This memo tracks a search: for HfPtSi (half-Heusler), what biaxial strain in the (001) plane brings the bulk modulus to 158.09 GPa within 1.00 GPa? Each run uses PBEsol in Quantum ESPRESSO. Keep in mind that the calculations can only be done at -1.2, 0, +1.2 and +2.4 %.

At -1.2 %, the first result is 182.37 GPa. Run one was already at the end of the range, and the value was too high. That leaves one direction to go, so the next run used +1.2 %. Result: 166.31 GPa. From the last two runs, a linear estimate lands at about +2.4 %. The closest setting we can use is +2.4 %. Result: 157.96 GPa. Close enough to the target of 158.09 GPa, so we are done after three runs.